# Searching films that contain phosphorus for a target electron affinity

To find which of 13 films that contain phosphorus reaches an electron affinity of 2.710 eV within 0.080 eV, calculations with PBEsol in CP2K 2026.2 are made candidate by candidate. All structures had first been relaxed with r2SCAN.

The table below summarises the band gap of the candidates, known from earlier calculations.

```
candidate           crystal structure    film  band gap (eV)
Al3SbPN(010)                       Cm   5.4 Å          0.354
Ga5As3P2(100)                    Imm2   7.9 Å          1.052
Sr3P4(010)                       Fdd2  12.9 Å          0.909
Al2PN(11-20)                      R3m   6.9 Å          1.301
HgP4(010)                      P2_1/c  10.4 Å          0.429
Ga3In2As4P(11-20)                 R3m   8.2 Å          1.031
In3P2N(11-20)                    P3m1   7.9 Å          0.706
BiPO4(001)                       Cmcm   7.2 Å          4.129
Al5As3P2(11-20)                   R3m   7.9 Å          1.201
Al2In3As3P2(010)                   Cm   8.3 Å          1.290
Ga2In3As3P2(11-20)                R3m   6.2 Å          0.439
CaZn2P2(11-20)                  P-3m1   4.0 Å          1.694
SrCaCu2P2(11-20)                P-3m1   4.0 Å          0.869
```

For films that contain phosphorus, earlier results indicate that the electron affinity is mostly smaller where the band gap is larger. The search uses this as a guide.

The first candidate is Sr3P4(010), and its electron affinity comes out as 2.404 eV. The value falls short, so the choice falls on a smaller band gap: Ga2In3As3P2(11-20) (0.439 eV) yields 4.598 eV. Linear estimation from the last two results suggests a band gap of about 0.843 eV. Nearest among those left is SrCaCu2P2(11-20), with 0.869 eV, which gives 2.670 eV. The crystal thus meets the target within the tolerance, and the search ended.